At which share of Zr replaced by Sn does the density of ZrO2 (P4_2/nmc) come to 5.947 g/cm³, within 0.050 g/cm³? I tried to answer this with SevenNet-0 calculations in SevenNet. Only the following settings could be computed: 0, 25, 50, 75 and 100 %.

At 50 %, the result is 6.358 g/cm³. Since the value is too high and one run cannot show the direction, I added a run at 75 %. It gives 6.651 g/cm³. A straight line through the last two runs reaches the target at about 15 %. The nearest setting available is 25 %, and it gives 6.074 g/cm³. The last step helped but was not enough. Going on to 0 %, I obtained 5.804 g/cm³. No available setting meets the target of 5.947 g/cm³ within the tolerance. It sits between the results for 0 % and 25 %, which are neighbours, and the nearer one is 25 % at 6.074 g/cm³. Interpolating linearly between the two puts the target at about 13 %.